This search determines the biaxial strain in the (001) plane that brings the band gap of NaCl (rock salt) to 4.940 eV (tolerance 0.009 eV). Each run is a PBEsol calculation in Elk. Runs are available only at -1.5, -0.75, 0, +0.75 and +1.5 %.

A first calculation at -1.5 % yields 5.121 eV.

The first result, obtained at the outermost setting, exceeds the target. All remaining settings therefore lie in one direction, and the next run, with -0.75 %, gives 5.077 eV.

A straight line through the last two runs reaches the target at about +1.59 %. The nearest available setting, +1.5 %, gives 4.940 eV.

This is within the tolerance, and the search ends.